Calculations with PET-OMat-S in UPET 0.3.1 serve to establish the pressure at which ZnBeS2 (P-4m2) attains a density of 3.41 g/cm³, within 0.01 g/cm³. The available runs are restricted to the settings 0, 1.5, 3 and 6 GPa.

The initial run is made at 0 GPa and gives 3.34 g/cm³.

It is known that pressure raises the density. With the present value too low, the appropriate next setting is 3 GPa, and it gives 3.46 g/cm³.

A linear estimate from the last two runs places the target near 1.8 GPa. The closest setting available, 1.5 GPa, yields 3.41 g/cm³.

This meets the target within the tolerance, and the search is concluded.